What biaxial strain in the (11-20) plane gives SiO2 (P6_222) a strain normal to the plane of 1.5 %, within 0.1 %? Vashishta calculations in LAMMPS provide the answer. Calculations are available only at -2, -1, +1 and +2 %.

A first run at -1 % yields 0.7 %.
So far the result is too low, and a crystal that is stretched in a plane usually gets thinner across it. The search therefore continues with -2 %, giving 1.5 %.
The result is within the tolerance, and no further run is needed.